# Share of Nb replaced by V needed for a given formation energy in Ta3Nb3AsP5 (Cm)

This search looks for the share of Nb replaced by V at which the formation energy of Ta3Nb3AsP5 (Cm) comes to −0.76 eV/atom, to within 0.01 eV/atom. MACE-MPA-0 calculations, run in MACE. Only 0, 33.3, 66.7 and 100 % are open for calculation.

The first calculation, at 66.7 %, returns −0.79 eV/atom.

Too low, and the direction is not yet known. Second run at 100 %: −0.76 eV/atom. This result is close enough to −0.76 eV/atom, and the search ends.